This search aimed to find the thickness of a film with (010) faces that brings the electron affinity of MgZnCd2S4 (Cm) to 3.967 eV, within 0.010 eV. All runs used PBEsol in VASP. Only the settings 4, 6, 8 and 10 Å were available for the runs.

The search began at 6 Å. The result was 3.735 eV. The value was below the target. Since the direction was not yet known, we tried 10 Å next and got 3.971 eV. It lay within the tolerance, and the search stopped there.